## Which biaxial strain in the (100) plane gives AlInCu2O4 (Imm2) the wanted band gap

This entry looks for the biaxial strain in the (100) plane at which AlInCu2O4 (Imm2) has a band gap of 1.23 eV, within 0.01 eV. The runs use r2SCAN in VASP. PBE was used for the preceding structure relaxation. Calculations can be run at -1, -0.5, 0, +0.5 and +1 % and at no other settings.

The search starts at 0 %. The result there is 1.18 eV. This falls short of the target. To learn which way the value moves, the next run is at +0.5 %. The result is 1.13 eV.

The next setting comes from a straight line through the last two runs, which gives about -0.50 %. The nearest available choice is -0.5 %. The run there gives 1.23 eV. That is within the allowed distance from 1.23 eV. The search is complete.